Here we search for the biaxial strain in the (110) plane that gives ZnCdTe2 (P-4m2) a density of 5.92 g/cm³, with a tolerance of 0.01 g/cm³, by running PBEsol calculations in VASP. Runs are available at -2.4, -1.2, 0, +1.2 and +2.4 % and at no other settings.

A first calculation at 0 % yields 5.80 g/cm³. The result is too low, and stretching a crystal usually lowers its density. Following that, we choose -2.4 % for the next run and obtain 5.92 g/cm³. This lies within the tolerance, so we are done.